Which of 9 crystals of space group P6/mmm reaches an elastic constant C11 of 252.38 GPa, within 5.00 GPa? MACE-MPA-0 calculations in MACE 0.3.16 test one candidate at a time. The table lists the formation energy of each candidate, as known from earlier calculations.

| candidate | formation energy (eV/atom) |
|---|---|
| Ag2Hg | 0.1050 |
| GaRu3Ge2 | −0.0724 |
| In2Ni3Au | −0.0472 |
| ScPt5 | −0.5004 |
| TaCo6Ge6 | −0.1921 |
| MnCoSn2 | −0.0847 |
| FeNiSn2 | −0.0988 |
| RhPb | −0.0628 |
| GaRh3Ge2 | −0.4516 |

For crystals of space group P6/mmm, earlier results suggest that the elastic constant C11 is mostly lower where the formation energy is higher, so the choice follows the formation energy.

The search starts with RhPb, which gives 162.93 GPa. To go up, the next choice is TaCo6Ge6, whose formation energy of −0.1921 eV/atom is lower. It gives 307.94 GPa. Linear estimate: a formation energy of about −0.1426 eV/atom. Nearest remaining candidate FeNiSn2 (−0.0988 eV/atom), result 181.38 GPa. Outcome: none. By the search rule and the results so far, the formation energy should lie between −0.1921 eV/atom and −0.0988 eV/atom. No remaining candidate has a formation energy in that interval. The nearest value came from TaCo6Ge6 (307.94 GPa).